# Locating a crystal with a set minimum direct gap among crystals of two elements

Among 9 crystals of two elements, one with a minimum direct gap of 8.3 eV (tolerance 0.3 eV) is sought. Candidates are calculated one by one using r2SCAN0 in VASP 6.6.1. The crystal structures were relaxed with r2SCAN beforehand. For guidance, the mean atomic mass of each candidate is known and tabulated here.

| candidate | structure | mean atomic mass (u) |
|---|---|---|
| MnF2 | P4_2/mnm | 30.98 |
| SiO2 | Pccn | 20.03 |
| SnO2 | Pccn | 50.24 |
| AlN | rock salt | 20.49 |
| GeTe | R3m | 100.11 |
| AlN | WC type | 20.49 |
| MgS | NiAs type | 28.18 |
| HgTe | zinc blende | 164.09 |
| MgTe | NiAs type | 75.95 |

Guiding rule, from earlier results for crystals of two elements: the mean atomic mass and the minimum direct gap mostly move in opposite directions, so a higher mean atomic mass points to a smaller minimum direct gap.

Run 1: MgTe, 3.8 eV. Since the result is below target, SiO2 is chosen for its lower mean atomic mass of 20.03 u. It gives 8.7 eV. Fitting a straight line to the last two results gives a mean atomic mass near 24.59 u. MgS, with 28.18 u, is closest among those left and returns 5.9 eV. Below target. The next candidate, AlN (rock salt), has a lower mean atomic mass of 20.49 u and returns 8.5 eV. This crystal meets the target, and no further candidates need to be checked.